It was to be determined which of 10 crystals that contain gallium has an effective hole mass of 0.328 mₑ within 0.020 mₑ. Candidates were calculated one after the other using VASP at the PBE level.

The minimum direct gap of each candidate is known from earlier calculations and is listed below.

```
candidate	structure	minimum direct gap (eV)
AlGaIn2O6	P-6m2	1.917
Ga4TeSe2S	Cm	0.918
GaBP2	P3m1	0.956
Ga3AsP2	Imm2	1.048
GaInBN3	Cm	1.241
Sc2GaInO6	P-3m1	1.989
GaAlSb2	P-4m2	0.345
AlGaIn6S8	Amm2	1.136
Ga4As3P	I-42m	0.496
GaBSbP	R3m	1.074
```

In earlier results for crystals that contain gallium, candidates with a larger minimum direct gap mostly showed a larger effective hole mass as well. The search is directed accordingly.

1. A first calculation for GaAlSb2 gave 0.066 mₑ.
2. A result below the target was obtained, so Ga4As3P was selected, having a larger minimum direct gap of 0.496 eV. The calculation gave 0.080 mₑ.
3. The value falls short of the target. Accordingly, Ga4TeSe2S, whose minimum direct gap is larger at 0.918 eV, was calculated next and yielded 0.346 mₑ.

The target of 0.328 mₑ is thus met within the tolerance, and the search is concluded after three runs.